## Search of crystals of space group Pm-3m that contain silicon for a given elastic constant C11

This search looks for a crystal among 13 crystals of space group Pm-3m that contain silicon whose elastic constant C11 comes to 168.05 GPa, to within 8.00 GPa. Each is calculated in turn with PET-OMat-S in UPET 0.3.1.

Mean nearest-neighbour distance of the candidates, from earlier calculations:

<table>
<tr><th>candidate</th><th>mean nearest-neighbour distance (Å)</th></tr>
<tr><td>Ti3CoSi8</td><td>2.3427</td></tr>
<tr><td>Ti3NiSi8</td><td>2.3546</td></tr>
<tr><td>La3InSi</td><td>3.0898</td></tr>
<tr><td>Sc3AlSi</td><td>2.6949</td></tr>
<tr><td>TiTa3Si4</td><td>2.5703</td></tr>
<tr><td>NbSi3N4</td><td>2.1683</td></tr>
<tr><td>Si</td><td>2.5269</td></tr>
<tr><td>Hf3SiN4</td><td>2.2592</td></tr>
<tr><td>CoRu3Si8</td><td>2.3719</td></tr>
<tr><td>Co3RuSi8</td><td>2.3513</td></tr>
<tr><td>Co3NiSi8</td><td>2.3170</td></tr>
<tr><td>AlFe3Si</td><td>2.2498</td></tr>
<tr><td>Si3Bi5</td><td>3.0445</td></tr>
</table>

Earlier results for crystals of space group Pm-3m that contain silicon show that a larger mean nearest-neighbour distance mostly comes with a lower elastic constant C11. This guides the choice of candidate.

1. Starting point Co3RuSi8, result 233.09 GPa.
2. This is too high, so a crystal with a larger mean nearest-neighbour distance comes next: Si, whose mean nearest-neighbour distance is 2.5269 Å. It gives 209.49 GPa.
3. Result too high. Next candidate Sc3AlSi, mean nearest-neighbour distance 2.6949 Å, larger than before. Result 170.99 GPa.

Target met. This crystal ends the search after three runs.